Finding the biaxial strain in the (11-20) plane at which ZnHgS2 (P3m1) reaches a target mean nearest-neighbour distance

Which biaxial strain in the (11-20) plane gives ZnHgS2 (P3m1) a mean nearest-neighbour distance of 2.4121 Å, within 0.0010 Å? Runs with Stillinger-Weber in LAMMPS 22 Jul 2025 are carried out until this is settled. Calculations can be carried out only at the following settings: 0, +1, +2 and +3 %.

We begin at +3 % and obtain 2.4285 Å.

Because the current value is too high and stretching a crystal usually moves its atoms apart, the setting is moved accordingly. The run at +2 % gives 2.4206 Å.

According to a straight line through the last two points, the target lies at roughly +0.9 %. At +1 %, the nearest available setting, the value is 2.4119 Å.

With this value the target of 2.4121 Å is met within the tolerance, and the search is finished.

For reference, the following table summarises every run in the sequence in which it was performed.

```
strain (%)  mean nearest-neighbour distance (Å)
3                                        2.4285
2                                        2.4206
1                                        2.4119
```